Calculations with PBE+U in VASP, made for one candidate at a time, are to find which of 12 crystals that contain silver has a formation energy of −3.016 eV/atom, within 0.080 eV/atom.

For all candidates, the mean atomic mass is known beforehand. It is listed below.

| candidate | mean atomic mass (u) |
|---|---|
| FeAg2SiO4 (Pc) | 45 |
| FeAg4O3 (Cc) | 67 |
| YVAgO4 (P4/nmm) | 45 |
| Na8Fe2Ag6O9 (P-3) | 43 |
| VZnAgF6 (P-31c) | 38 |
| FeAgSi2O6 (C2/c) | 32 |
| La2Mn3Ag2O10 (I4/mmm) | 48 |
| Gd3AgSnTe7 (P6_3) | 133 |
| Ni5AgF12 (Cmmm) | 35 |
| Zr2CrAg2F14 (C2) | 38 |
| VInAg2F7 (Imma) | 47 |
| ZrFeAgF7 (Cmcm) | 39 |

Since earlier results for crystals that contain silver mostly pair a higher mean atomic mass with a higher formation energy, the candidates are chosen accordingly.

1. First, Zr2CrAg2F14 is calculated. Its formation energy comes out as −3.165 eV/atom.
2. Too low a result calls for a higher mean atomic mass. The choice falls on Na8Fe2Ag6O9, whose mean atomic mass is 43 u, and it gives −1.039 eV/atom.
3. Too high a result calls for a lower mean atomic mass. The choice falls on ZrFeAgF7, whose mean atomic mass is 39 u, and it gives −3.059 eV/atom.

The result agrees with −3.016 eV/atom within the tolerance, which identifies this crystal as the one sought.